The aim was to find the share of Ge replaced by Si at which the Young's modulus of VMoGe4 (Cmme) reached 335 GPa, within 2 GPa. Calculations with PET-OMat-S in UPET were used. Runs were possible only at 0, 25, 50, 87.5 and 100 %.

At 25 %, the first run gave 279 GPa. One run below the target left the direction open, so the next was made at 87.5 %. It gave 330 GPa. The result moved toward the target but fell short. A run further on, at 100 %, gave 335 GPa. As this lay within the tolerance, the search stopped here, having used three runs.